We need the pressure that brings the Debye temperature of ZrNi2Si2 (I4/mmm) to 521.3 K, within 1.0 K. Runs are made with PBEsol in VASP 6.6.1. The run grid is fixed at 0, 2.5, 5 and 7.5 GPa. Points between these settings cannot be run.

At 0 GPa, the first calculation gives 513.0 K. The first run used a setting at the end of the range. Its result was too low. Only settings on one side remain. The next run uses 5 GPa. It gives 530.2 K. By a straight line through the last two results, the target lies at about 2.4 GPa. Closest setting: 2.5 GPa. It gives 521.7 K. The result is close enough to 521.3 K. The search ends here, after three runs.